Calculations with SevenNet-l3i5, performed with SevenNet, are used to establish at which strain along [010] under uniaxial stress the volume per atom of TaNbAl2O8 (Cm) comes to 12.01 Å³ within 0.01 Å³. The settings open to calculation are restricted to -4.5, -3, -1.5 and 0 %.

At 0 %, the first run yields 12.17 Å³.
Because the current result is too high and stretching a crystal usually gives it more volume, the search proceeds to -3 %. The value found there is 12.01 Å³.
The tolerance is thereby met, and no further runs are needed.